At which biaxial strain in the (10-10) plane does the density of NbSi2 (P6_222) reach 5.444 g/cm³, within 0.020 g/cm³? Calculations with PET-OMat-S in UPET answer this. Calculations are available only at -1.5, 0, +1.5 and +3 %.

The first run, at 0 %, gives 5.574 g/cm³. +1.5 % comes next and gives 5.450 g/cm³. It was chosen because the value so far is too high and stretching a crystal usually lowers its density. The result is within the tolerance, and no further run is needed.